# Search among point defects in crystals that contain molybdenum for a wanted change in volume per atom

Which of 14 point defects in crystals that contain molybdenum has a change in volume per atom of -0.856 %, within 0.100 %? To answer this, the change in volume per atom was calculated for one candidate at a time with PET-OMat-S+D3(BJ) in UPET.

Each candidate's distance to the site's neighbours has been obtained in earlier calculations. The values are summarised in the following table.

| candidate | crystal structure | defect | mean distance to neighbours (Å) |
|---|---|---|---|
| MoSnS4 | P-6m2 | Bi-doped, cell of 24 atoms | 2.66 |
| W3MoS8 | Pmm2 | Fe-doped, cell of 24 atoms | 2.32 |
| MoSeS | P-6m2 | Br-doped, cell of 24 atoms | 2.61 |
| WMo2Se3S3 | Cm | 11.1% P | 2.45 |
| W2Mo3Se7S3 | Cm | Cl-doped, cell of 30 atoms | 2.47 |
| W2Mo2Se3S5 | P3m1 | Sb-doped, cell of 36 atoms | 2.61 |
| WMoTeS3 | P3m1 | 5.56% Bi | 2.83 |
| WMoSe3S | P3m1 | V-doped, cell of 24 atoms | 2.42 |
| WMo3Se2S6 | Pm | 8.33% Bi | 2.86 |
| MoSe2 | P6_3/mmc | C-doped, cell of 24 atoms | 2.03 |
| W2Mo2TeSe7 | Cm | Bi-doped, cell of 48 atoms | 2.86 |
| WMo3Se5S3 | P3m1 | As-doped, cell of 36 atoms | 2.56 |
| MoTeS | Cm | Sc-doped, cell of 27 atoms | 2.75 |
| WMoSe2S2 | P3m1 | Nb-doped, cell of 48 atoms | 2.51 |

In earlier results for point defects in crystals that contain molybdenum, a larger distance to the site's neighbours usually came with a larger change in volume per atom. Candidates were selected with this in mind. For Cl-doped W2Mo3Se7S3, the first candidate, the result is 0.468 %. As the value is above the target, C-doped MoSe2 is chosen next for its smaller distance to the site's neighbours of 2.03 Å, and it gives -0.919 %. This crystal is therefore the one sought, and the search ends here.